## Picking a candidate from crystals that contain rubidium by electronic permittivity

We are looking among 8 crystals that contain rubidium for one with an electronic permittivity of 2.389, give or take 0.030. Candidates are calculated one by one with r2SCAN+D4 in the unnamed code.

Earlier calculations give the following band gap for each candidate.

| candidate | structure | band gap (eV) |
|---|---|---|
| RbCdF3 | cubic perovskite | 3.96 |
| Rb4Br3Cl | Im-3m | 5.04 |
| RbPF6 | R-3 | 8.66 |
| Rb2IBrO6 | R3m | 3.75 |
| RbAsF6 | R-3 | 6.69 |
| RbMgF3 | cubic perovskite | 8.36 |
| RbCl | rock salt | 5.59 |
| RbBrO3 | R3m | 4.34 |

Among crystals that contain rubidium, those with a larger band gap mostly have a lower electronic permittivity, judging by earlier results. That shapes which candidate we try. Starting with RbBrO3, we get an electronic permittivity of 2.783. Too high. Next is RbAsF6, whose band gap is larger at 6.69 eV, and it gives 1.990. A straight line through the last two results puts the target at a band gap of about 5.51 eV. Of the crystals left, RbCl comes nearest, at 5.59 eV, and it gives 2.255. From the last two runs, a linear estimate suggests a band gap near 5.03 eV. Rb4Br3Cl is closest among the rest at 5.04 eV, and it comes out at 2.702. Closing note on this search. The results so far, read together with the guiding rule, put the band gap of the wanted crystal between 5.04 eV and 5.59 eV. Among the candidates not yet tried, none has a band gap in that range. Nearest so far: 2.255, for RbCl.